# Finding the biaxial strain in the (0001) plane that gives LaAlO3 (R-3c) a chosen mean nearest-neighbour distance

The aim here is a mean nearest-neighbour distance of 2.032 Å for LaAlO3 (R-3c), to within 0.002 Å, by adjusting the biaxial strain in the (0001) plane. Each trial is a calculation with PET-OMat-S+D3(BJ) in UPET. The calculations can only be carried out at a fixed set of settings, namely 0, +1, +2 and +3 %.

The search opens at 0 %, with a result of 2.022 Å. The value so far is too low. Since stretching a crystal usually moves its atoms apart, the next setting to try is +2 %, on the side this points to. It gives 2.043 Å. A linear estimate from the last two runs puts the target near +1.0 %. The nearest setting we can use is +1 %, and it yields 2.032 Å. That result lies within the tolerance, and the search ends here, after three runs.